The search looks for the strain along [110] under uniaxial stress that brings the volume per atom of LaAlO3 (cubic perovskite) to 10.91 Å³ within 0.01 Å³, using r2SCAN+D3(BJ)-ATM+SOC calculations in the unnamed plane-wave code. Only the settings 0, +1, +2 and +3 % are available for runs.

The search starts at 0 % with a result of 10.79 Å³. The value is too low, and stretching a crystal usually gives it more volume. The next setting is therefore +2 %, with a result of 10.92 Å³. With this result inside the tolerance, the search for 10.91 Å³ is complete. Interpolation between the runs puts an exact 10.91 Å³ at about +1.85 %.